Among 12 crystals that contain zirconium, the one with a maximum zone-centre phonon frequency without LO shift of 221.45 cm⁻¹, within 10.00 cm⁻¹, was sought by calculating one candidate after another with PET-OMat-S in UPET. Previous calculations supply the bulk modulus for all candidates, listed in the table that follows.

```
candidate            bulk modulus (GPa)
Zr2AlInN4 (Cmmm)                  189.3
Zr2FeCu3 (R-3m)                   123.0
Zr2Co2SbAs (R3m)                  128.3
ZrNb2 (cubic Laves)               131.2
ZrPtGe2 (Pmn2_1)                  113.7
Zr4V4ReW3 (C2/m)                  162.6
ZrW2N3 (P-3m1)                    307.2
Zr3CoNi4Si4 (Pm)                  160.9
CeZrNi4 (F-43m)                   130.5
ZrFe6Si6 (P6/mmm)                 182.6
ZrV2C3 (I4/mmm)                   240.4
Zr3TiN2 (Amm2)                    173.1
```

Since earlier results for crystals that contain zirconium mostly pair a higher bulk modulus with a higher maximum zone-centre phonon frequency without LO shift, candidates were chosen with this in mind. The search begins with Zr3CoNi4Si4, which gives a maximum zone-centre phonon frequency without LO shift of 444.88 cm⁻¹. Being too high, the result leads to ZrPtGe2, a candidate with a lower bulk modulus of 113.7 GPa. Its calculation gives 227.02 cm⁻¹. This is the crystal the search was looking for, so no further candidates were examined.